The goal is a mean nearest-neighbour distance of 2.77 Å for Zr9Pd11 (I4/m), with a tolerance of 0.01 Å. We vary the pressure and calculate each case with EAM in LAMMPS. Runs can only be made at 0, 4, 8 and 16 GPa.

The first run, at 4 GPa, gives 2.83 Å. Here the result is too high. Since pressure usually brings the atoms closer together, we can tell where to look rather than guess. The next run uses 16 GPa, and it yields 2.78 Å. We are now within the tolerance, and the search is complete.